**Finding the pressure that gives Te (Pm-3m) a chosen Fermi velocity**

Our target is a Fermi velocity of 14.78 ×10⁵ m/s for Te (Pm-3m), with a tolerance of 0.04 ×10⁵ m/s. The setting we vary is the pressure, and each run uses LDA+SOC in FLEUR. The relaxation of the structures was carried out with PBEsol, before the calculations reported here. Runs are limited to 0, 1.5, 3 and 4.5 GPa, and no other setting can be chosen.

The search begins with a run at 0 GPa, which gives 14.47 ×10⁵ m/s. Since the first run already sat at one end of the range and fell short, the search can only continue in one direction. The next run uses 1.5 GPa and returns 14.76 ×10⁵ m/s. This meets the target within the tolerance, and the search is complete after two runs.